**The volume per atom of Hf3Ta2Se8S2 (Cm) as a function of biaxial strain in the (010) plane**

My aim in this section is to find the biaxial strain in the (010) plane at which Hf3Ta2Se8S2 (Cm) attains a volume per atom of 23.15 Å³, to within 0.06 Å³. The calculations were done with PBE+D3(BJ), using VASP. The available data are limited to the settings -1, 0, +1 and +2 %.

The first run, at 0 %, gives 22.32 Å³. The search has so far produced a value that is too low. As stretching a crystal usually gives it more volume, the setting to try next is +1 %. Its result is 22.71 Å³. From the last two runs, a linear estimate puts the target at roughly +2.1 %. At +2 %, the nearest available setting, the result is 23.11 Å³. This lies within the tolerance of the target, so I end the search here, after three runs.